# Crystals that contain scandium screened for formation energy

We calculate the formation energy of 10 crystals that contain scandium one after the other with MACE-MPA-0 in MACE, until a value lies within 0.1000 eV/atom of -1.4860 eV/atom.

Earlier calculations already provide the mean nearest-neighbour distance for each candidate. These values are:

| candidate | mean nearest-neighbour distance (Å) |
|---|---|
| Sc3InO6 (R3) | 2.0877 |
| ScAl2GaSe6 (R3) | 2.5610 |
| La2ScRuO6 (I4/m) | 2.1329 |
| LuScSi2O7 (C2) | 1.7349 |
| GdScO3 (P-3m1) | 2.2315 |
| NaScNb2O6 (P4/mmm) | 2.1535 |
| Sc3Al2InN6 (Pmm2) | 2.1340 |
| Sc5HfFeSb2 (Amm2) | 2.7985 |
| ScAlO3 (R32) | 1.9720 |
| Sc2Sn2O7 (C2/m) | 1.9893 |

Earlier results show a trend for crystals that contain scandium. Those whose mean nearest-neighbour distance is larger mostly have a higher formation energy, and this guides the selection.

Candidate 1, Sc3Al2InN6, yields -1.2539 eV/atom. Since the value is above the target, the next candidate has a smaller mean nearest-neighbour distance: Sc3InO6 at 2.0877 Å, giving -3.1767 eV/atom. Since the value is below the target, the next candidate has a larger mean nearest-neighbour distance: La2ScRuO6 at 2.1329 Å, giving -2.9361 eV/atom. Based on the results so far and the search rule, the wanted crystal should have a mean nearest-neighbour distance between 2.1329 Å and 2.1340 Å. None of the untried candidates lies in this range. The closest result was that of Sc3Al2InN6, at -1.2539 eV/atom.